The target is a lattice parameter a of 5.2277 Å for Ca3P2O8 (R-3m), within 0.0040 Å. The setting to vary is share of Ca replaced by Mg. Each run uses PBEsol in VASP 6.6.1. The settings at which a calculation may be performed are restricted to 0, 33.3, 66.7 and 100 %.

A first calculation at 66.7 % gives 5.1992 Å.
This is too low. One run does not show which way to go. So the second run is at 0 %. It gives 5.2364 Å.
Between 0 % and 66.7 % the value crosses the target. A run at 33.3 % is made inside that range. It yields 5.2142 Å.
The available settings cannot reach 5.2277 Å. The target lies between the results of the neighbours 0 % and 33.3 %. Each result is outside the tolerance. The nearer one belongs to 0 %: 5.2364 Å. On a straight line, the target would be reached at about 13 %.